Screening crystals that contain zirconium for a target volume per atom

The question is which of 15 crystals that contain zirconium has a volume per atom of 22.283 Å³, to within 0.500 Å³. The volume per atom is calculated for one candidate at a time with LDA in Quantum ESPRESSO. Below, for each candidate, is its mean atomic mass, which is known beforehand.

```
candidate,structure,mean atomic mass (u)
ZrHfAlN3,P3m1,56.45
ZrSiC2,R3m,35.83
ZrH,P4_2/mmc,46.12
CaZrAl2Pb2,I4mm,99.94
Zr3MoN2,Imm2,66.27
ZrTi4N5,R-3m,35.27
ZrS,P4/nmm,61.64
Zr2SiGeO8,I-4,34.26
ZrHf2C3,I4/mmm,80.71
ZrSnPb2O6,P4/mmm,72.03
ZrGeO4,P-4m2,37.98
Ba2ZrTiO6,P4/mmm,50.97
ZrC,rock salt,51.62
ZrSeS,P-3m1,67.42
Sr3ZrTi2O9,P-3m1,39.59
```

Among crystals that contain zirconium, a higher mean atomic mass has mostly gone with a larger volume per atom in earlier results. The search uses this as a guide.

First up is ZrSiC2, which gives 12.877 Å³.

As the result is below the target, the next candidate should have a higher mean atomic mass. ZrHf2C3, at 80.71 u, comes out at 12.167 Å³.

The result for ZrHf2C3 moved away from the target, against the rule of thumb, so mean atomic mass is not all that counts. The search goes on. Since that is too low, CaZrAl2Pb2 is run next for its higher mean atomic mass (99.94 u). It gives 22.201 Å³.

That matches the target of 22.283 Å³. Search closed after three runs.